At which strain along [1-100] under uniaxial stress does the Fermi velocity of MoP (WC type) come to 6.371 ×10⁵ m/s? We accept results within 0.020 ×10⁵ m/s. The calculations use PBEsol in FLEUR MaX-R8.1. The runs are limited to -1.5, -0.75, 0, +0.75 and +1.5 %.

We start at 0 %. The result is 6.294 ×10⁵ m/s.

That is too low. To find out which way to go, we make a second run at +0.75 %. The result is 6.209 ×10⁵ m/s.

From the last two runs, a straight line puts the target near −0.68 %. We use −0.75 %, which is nearest. This gives 6.360 ×10⁵ m/s.

That is close enough to the target of 6.371 ×10⁵ m/s. The search stops here.

Table of all runs, in the order they were carried out:

```json
[
  {"strain (%)": 0, "mean Fermi velocity (×10⁵ m/s)": 6.294},
  {"strain (%)": 0.75, "mean Fermi velocity (×10⁵ m/s)": 6.209},
  {"strain (%)": -0.75, "mean Fermi velocity (×10⁵ m/s)": 6.360}
]
```